## A target electron affinity sought within single layers that contain tellurium

The question addressed here is which of 8 single layers that contain tellurium reaches an electron affinity of 3.630 eV, with a tolerance of 0.030 eV. It is answered by calculating the electron affinity with revTPSS in VASP, candidate by candidate. Previous calculations give the following values of the mean nearest-neighbour distance for the candidates.

```json
[
  {"candidate": "InTe", "mean nearest-neighbour distance (Å)": 2.820},
  {"candidate": "Bi2Te3", "mean nearest-neighbour distance (Å)": 3.096},
  {"candidate": "W2MoTe4Se2", "mean nearest-neighbour distance (Å)": 2.629},
  {"candidate": "WMoTe4", "mean nearest-neighbour distance (Å)": 2.711},
  {"candidate": "GeBi2Te4", "mean nearest-neighbour distance (Å)": 3.021},
  {"candidate": "PbBi2Te4", "mean nearest-neighbour distance (Å)": 3.128},
  {"candidate": "W2MoTe2Se2S2", "mean nearest-neighbour distance (Å)": 2.495},
  {"candidate": "Ge2Bi2Te5", "mean nearest-neighbour distance (Å)": 3.007}
]
```

Previous results for single layers that contain tellurium suggest that the electron affinity is mostly larger when the mean nearest-neighbour distance is larger, and the candidates are chosen accordingly. For the first candidate, Bi2Te3, the calculation yields 4.366 eV. That is too high, so the next candidate has a smaller mean nearest-neighbour distance: W2MoTe4Se2, at 2.629 Å. It gives 3.556 eV. The straight line defined by the last two results meets the target at a mean nearest-neighbour distance of approximately 2.672 Å. The next calculation is therefore for WMoTe4, whose mean nearest-neighbour distance of 2.711 Å is the closest available, and it gives 3.624 eV. With this result inside the tolerance, the crystal sought has been found after three runs.